**Search for the biaxial strain in the (0001) plane at which MgZn2CdO4 (R3m) reaches a set mean nearest-neighbour distance**

Using VASP with PBE, I determine at which biaxial strain in the (0001) plane the mean nearest-neighbour distance of MgZn2CdO4 (R3m) is 2.007 Å, to within 0.001 Å. The protocol allows runs at -1.5, -0.75, 0, +0.75 and +1.5 % and at no other settings.

Run 1 is at 0 %. It gives 2.014 Å.

The last run left the value too high. Given that stretching a crystal usually moves its atoms apart, the next setting should be -1.5 %. With it I get 2.007 Å. This is within the tolerance, so I stop here.